Finding a crystal with the required ionisation energy among films that contain gallium

The ionisation energy is to be 6.546 eV, within 0.070 eV, for one of 16 films that contain gallium. Candidates are calculated singly with PBE, using CP2K. Structural relaxation had been carried out beforehand with PBEsol. The candidates and their band gaps, as found in earlier calculations, are given in the table.

```
candidate,crystal structure,film,band gap (eV)
Sr3GaN3(0001),P6_3/m,13.4 Å,0.716
GaInN2(010),Pmc2_1,5.8 Å,0.992
Al4GaSbAs4(11-20),R3m,8.2 Å,0.909
AlGa3As2P2(010),Cm,5.9 Å,0.307
Ga2In3Sb5(100),C2,20.1 Å,0.572
Al2GaAsP2(010),Imm2,11.7 Å,1.037
AlGa2AsP2(010),Imm2,7.8 Å,1.145
Al2GaAs3(11-20),P3m1,4.0 Å,1.784
ScGaO3(100),C2/m,12.5 Å,3.585
GaInSbAs(11-20),R3m,6.5 Å,0.212
GaAlAs2(11-20),R3m,16.1 Å,0.934
Ga5SbAs2P2(100),I-4m2,8.0 Å,0.611
Ga2AsN(010),Cm,10.7 Å,1.330
ScGa2InO6(10-10),P-3m1,11.5 Å,1.880
AlGaInP3(11-20),P3m1,4.0 Å,2.012
Al2Ga3Sb4P(100),Imm2,4.2 Å,0.572
```

We are guided by earlier results for films that contain gallium: where the band gap is larger, the ionisation energy is mostly higher as well.

The first candidate is Al4GaSbAs4(11-20). Its ionisation energy comes out at 4.978 eV. The result is too low, so a crystal with a larger band gap comes next: AlGaInP3(11-20), with a band gap of 2.012 eV. It gives 5.714 eV. A linear estimate from the last two results gives a band gap of roughly 3.259 eV. The closest remaining candidate is ScGaO3(100), at 3.585 eV, which gives 6.518 eV. ScGaO3(100) meets the target with 6.518 eV, after three runs.